## Tuning the mean nearest-neighbour distance of ScAlN2 (P3m1) by biaxial strain in the (0001) plane

Problem: for ScAlN2 (P3m1), which biaxial strain in the (0001) plane brings the mean nearest-neighbour distance to 1.935 Å within 0.001 Å? Each trial is a PBEsol calculation in VASP. Only the settings -1.2, 0, +1.2 and +2.4 % can be used for runs.

Run 1, at 0 %, gives 1.940 Å.

Because stretching a crystal usually moves its atoms apart, a result that is too high calls for −1.2 % next. It gives 1.935 Å.

This matches 1.935 Å within the tolerance, which ends the search.